# Matching the mean nearest-neighbour distance of CdHgSeS (Ima2) to a target by changing the biaxial strain in the (001) plane

We search for the biaxial strain in the (001) plane that brings the mean nearest-neighbour distance of CdHgSeS (Ima2) to 2.588 Å ± 0.001 Å. All runs use r2SCAN in VASP. Only the settings 0, +1, +2 and +3 % can be used.

A first calculation at +3 % yields 2.602 Å. The current result is too high. It is known that stretching a crystal usually moves its atoms apart. This points to +2 %, which gives 2.597 Å. Drawing a straight line through the last two results gives about +0.2 %. At 0 %, the nearest setting, the result is 2.588 Å. This lies within the tolerance. The search stops here, after three runs.